Memo: strain along [11-20] under uniaxial stress needed to reach a target mean nearest-neighbour distance for Ge2Sb2Te5 (P-3m1)

The task is to locate the strain along [11-20] under uniaxial stress at which Ge2Sb2Te5 (P-3m1) reaches a mean nearest-neighbour distance of 2.9952 Å, with a tolerance of 0.0006 Å. Calculations were done with rev-vdW-DF2 in VASP. Only the following settings can be checked: -1.5, -1, -0.5 and 0 %.

First, at −1 %: 2.9909 Å.

So far the value is too low, and stretching a crystal usually moves its atoms apart. On that basis 0 % is next. Outcome: 2.9988 Å.

Drawing a straight line through the last two results puts the target near −0.46 %. At −0.5 %, the nearest setting available, the result is 2.9952 Å.

This lies within tolerance of the target of 2.9952 Å, and the search ends after three runs.